Goal: find the number of layers at which the band gap of CdH2O2 (P-3m1) reaches 3.65 eV, within 0.02 eV. We run HSE06@PBE calculations in GPAW. We take structures that were relaxed beforehand with r2SCAN+rVV10, not with the method of these calculations. We can run the calculations only at 1, 2, 3 and 4 layers.

We start at 3 layers and get 3.51 eV. That is too low, and one run does not show which way to go. A second run at 4 layers gives 3.46 eV. We reverse direction and run at 2 layers, since the last step goes the wrong way. Result: 3.64 eV. This is within the tolerance, so the search stops here.